One candidate at a time, mBJ calculations in VASP are used to find which of 11 crystals of space group R-3 reaches a minimum direct gap of 3.9 eV, to within 0.2 eV. Geometries: relaxed earlier with r2SCAN.

Candidates and their mean atomic masses, known in advance:

| candidate | mean atomic mass (u) |
|---|---|
| CaHgC2O6 | 36.1 |
| RbAlC2O6 | 23.2 |
| ScCu3Se3 | 67.5 |
| Mg6TeSO12 | 24.9 |
| KAlC2O6 | 18.6 |
| ScInO3 | 41.6 |
| TiTeH2O6 | 27.3 |
| TiZnO3 | 32.2 |
| LaSn2BiO6 | 68.1 |
| In6WO12 | 56.0 |
| CsAlC2O6 | 28.0 |

In earlier results for crystals of space group R-3, the minimum direct gap is mostly smaller where the mean atomic mass is higher. This was taken as a guide for the search among crystals of space group R-3.

The search begins with CaHgC2O6, which gives 4.8 eV.

The value exceeds the target. A higher mean atomic mass is chosen, that of ScInO3 (41.6 u), giving 5.2 eV.

The result for ScInO3 moved away from the target, against the rule of thumb. The mean atomic mass is therefore not all that counts. The search is continued. To bring the value down, In6WO12 is calculated (mean atomic mass 56.0 u, higher): 4.0 eV.

This crystal is the one sought, and the search ends here.